## Target uniaxial stress of Ta2N (P-31m): search over the strain along [1-100] under uniaxial stress

At which strain along [1-100] under uniaxial stress does Ta2N (P-31m) reach a uniaxial stress of 4.1 GPa, within 0.8 GPa? This is answered with optPBE-vdW calculations in VASP 6.6.1. Only the settings -2.4, -1.2, +1.2 and +2.4 % are available for calculation.

The search starts at -2.4 %, which gives -7.9 GPa. The search has so far given a value that is too low. We used the fact that more stretching needs more tensile stress to choose the next setting. That setting is -1.2 %. The result is -3.9 GPa.

From a straight line through the last two results, the target lies at about +1.2 %. The next run is at +1.2 % and gives 4.0 GPa. The target is met within the tolerance. The search ends with this run.